The goal is to find, among 9 crystals of space group P2_13, one with a density of states near the Fermi level of 0.146 states/eV per atom to within 0.020 states/eV per atom. We compute the density of states near the Fermi level candidate by candidate, using r2SCAN in the unnamed plane-wave code. Here is the mean nearest-neighbour distance for every candidate, taken from earlier calculations:

| candidate | mean nearest-neighbour distance (Å) |
|---|---|
| TaGe | 2.588 |
| CrSi | 2.281 |
| AlPt | 2.604 |
| MoGe | 2.488 |
| NiSi | 2.334 |
| GaPt | 2.601 |
| AlAg | 2.647 |
| NbGe | 2.602 |
| VGe | 2.447 |

Here is what guides the choice: among crystals of space group P2_13, a larger mean nearest-neighbour distance mostly goes with a lower density of states near the Fermi level, going by earlier results. Starting with CrSi, we get a density of states near the Fermi level of 0.960 states/eV per atom. The value is too high. A crystal with a larger mean nearest-neighbour distance is taken next, AlPt (2.604 Å), and gives 0.157 states/eV per atom. Here we have it: this crystal is the one we wanted.